### V2FeRu (P4/mmm): adjusting the biaxial strain in the (100) plane to obtain a set strain normal to the plane

The question was at which biaxial strain in the (100) plane V2FeRu (P4/mmm) would have a strain normal to the plane of 1.82 %, to within 0.20 %. Calculations with PBEsol in Quantum ESPRESSO were used to answer it. We were able to run the calculations at -1.6, -0.8, +0.8 and +1.6 % and at no other settings.

At +0.8 %, the first calculation gave −0.84 %. At this point the value was too low. From physics, a crystal that is stretched in a plane usually gets thinner across it. Following this, −1.6 % was run next and gave 1.88 %. This result was close enough to the target of 1.82 %, and the search was stopped after two runs.